### Search for the strain along [001] under uniaxial stress that gives Ba2ZrTiO6 (P4/mmm) the wanted transverse strain

At which strain along [001] under uniaxial stress does the transverse strain of Ba2ZrTiO6 (P4/mmm) reach 0.568 %, within 0.050 %? This was determined with rigid-ion Morse calculations in LAMMPS 22 Jul 2025. Only the settings -2, -1, +1 and +2 % were accessible in the calculations.

The search begins at -1 %, where the result is 0.262 %.

The value obtained so far is too low. Since a crystal that is stretched in one direction usually shrinks across it, the next run uses -2 %, which gives 0.535 %. With 0.535 % at -2 %, the target is met after two runs.